**A crystal with the wanted transverse speed of sound among crystals of space group Cm**

Here is how I searched 9 crystals of space group Cm for a transverse speed of sound of 2.345 km/s, within 0.050 km/s. The runs used MACE-MPA-0 in MACE, one candidate at a time.

The mean atomic mass is already known for every candidate. Here it is:

| candidate | mean atomic mass (u) |
|---|---|
| ZrHfInTlO6 | 68 |
| Al3In2As3P2 | 60 |
| AlIn5P6 | 66 |
| MgZn4CdO6 | 41 |
| Si5GeSnC5 | 33 |
| MgZnCdO3 | 42 |
| ZnHgSe2 | 106 |
| GePb3C2 | 120 |
| Si3Ge3SnC | 54 |

Among crystals of space group Cm, a higher mean atomic mass mostly goes with a lower transverse speed of sound. That guides the choice here.

The first candidate was MgZn4CdO6. Its transverse speed of sound came out at 2.551 km/s.

That is too high, so I picked a crystal with a higher mean atomic mass: Si3Ge3SnC, at 54 u. It gave 2.318 km/s.

This one fits, so I stopped here.